### The share of Al replaced by Pb at which Al4CO4 (Cmc2_1) attains a prescribed lattice parameter c

The lattice parameter c of Al4CO4 (Cmc2_1) is to be brought to 9.423 Å, within 0.040 Å, by choosing the share of Al replaced by Pb. Calculations use SevenNet-0 in SevenNet. Only the settings 0, 3.12, 6.25 and 12.5 % are available for calculation.

The search starts at 12.5 %, which gives 9.492 Å. A value that is too high at the end of the range leaves only one direction open. This was the case for the first run. The next run used 3.12 %. The calculation gave 9.236 Å. The results at 3.12 % and 12.5 % bracket the target. A run at 6.25 %, between them, gives 9.297 Å. The settings 6.25 % and 12.5 % are neighbours among those available. The target of 9.423 Å lies between their results. Neither result is within the tolerance. The closer one comes from 12.5 %, with 9.492 Å. A straight line between the two results reaches the target at about 10.3 %.